**Selection from crystals that contain titanium by density of states near the Fermi level**

Among 11 crystals that contain titanium, one with a density of states near the Fermi level of 0.666 states/eV per atom, within 0.020 states/eV per atom, was to be found. Candidates were calculated one at a time with r2SCAN-L in VASP. All structures used here had first been relaxed with r2SCAN.

The following table lists the mean atomic mass of each candidate, as already known:

```
candidate	mean atomic mass (u)
TiMoGe (I4/mmm)	72
TiTaGe (I4/mmm)	100
Ti2Ge (P-62m)	56
Ti3Sn (P6_3/mmc)	66
Ti3C2N (P-3m1)	30
ZrTiSi3Ge (C2)	49
TiTaSi3Ge (C2)	64
TiVC2 (R-3m)	31
Ti4Sb2AsP (P2/m)	68
HfTiC2 (R-3m)	63
ZrTiGe (I4/mmm)	71
```

For crystals that contain titanium, a higher mean atomic mass has been found in earlier results to go mostly with a higher density of states near the Fermi level. The choice was guided by this.

First, Ti3C2N was calculated, with a result of 0.236 states/eV per atom. Too low, so the search moved to a higher mean atomic mass, choosing HfTiC2 at 63 u. It gave 0.137 states/eV per atom. For HfTiC2, the result went the wrong way, which shows that the mean atomic mass does not decide everything. The search was continued from there. To bring the result up, TiMoGe was taken next, as its mean atomic mass of 72 u is higher. It gave 0.664 states/eV per atom. With this value the target of 0.666 states/eV per atom is reached within the tolerance, and this crystal was taken as the answer after three runs.